**Finding the pressure that gives Au2S (Pn-3m) a desired band gap**

This section seeks the pressure at which Au2S (Pn-3m) attains a band gap of 1.836 eV, to within 0.010 eV, using PBEsol as implemented in VASP. Calculations are available only at 0, 1, 2 and 4 GPa, so the answer can be given only in terms of these settings.

A first calculation at 0 GPa gives a value of 1.940 eV.
With the first run at one end of the range producing a value that was too high, only settings lying on one side were left to examine. Of these, 2 GPa came next, and the result was 1.834 eV.
Since this agrees with the target of 1.836 eV within the tolerance, no further runs are needed.